The question is which of 12 films with (100) faces has an ionisation energy of 5.14 eV, within 0.10 eV. I calculated the ionisation energy for one candidate at a time, with PBEsol in VASP. From earlier calculations we have the band gap for each candidate:

| candidate | crystal structure | film | band gap (eV) |
|---|---|---|---|
| LaScO3(100) | Pnma | 11.5 Å | 3.61 |
| Si3Ge2Sn(100) | Imm2 | 6.0 Å, H-capped | 1.01 |
| CaMnO3(100) | Pnma | 5.3 Å | 0.82 |
| AlGaO3(100) | C2/m | 11.8 Å | 3.24 |
| In2PBr(100) | Pmn2_1 | 8.3 Å | 0.48 |
| Mg2SiSnO6(100) | – | 10 Å, Sn at the surface | 2.32 |
| BaCaCu2O3(100) | – | 13 Å, Ca at the surface | 1.47 |
| Cd2PbS3(100) | Imm2 | 6.3 Å | 1.55 |
| SiGe(100) | C2/c | 9.6 Å, H-capped | 1.01 |
| NbCrO4(100) | I-4m2 | 7.7 Å | 0.27 |
| HfCdAs2O8(100) | I-4m2 | 6.9 Å | 2.73 |
| AlB2PN2(100) | Imm2 | 5.1 Å | 0.66 |

For films with (100) faces, earlier results link the two properties. Those with a larger band gap mostly have a higher ionisation energy. I picked candidates on that basis.

LaScO3(100) came first. Its ionisation energy is 5.64 eV. Too high, so I picked AlGaO3(100), whose band gap is smaller at 3.24 eV. Its result is 7.18 eV. AlGaO3(100) took the result further from the target. That shows the band gap is only a rough guide. Since the value is too high, we try Si3Ge2Sn(100), which has a smaller band gap (1.01 eV). Result: 4.51 eV. The last two results, on a straight line, reach the target at a band gap near 1.54 eV. Among the candidates left, Cd2PbS3(100) is nearest with 1.55 eV. It comes out at 5.15 eV. That matches the target of 5.14 eV. The search ends with this crystal, after four runs.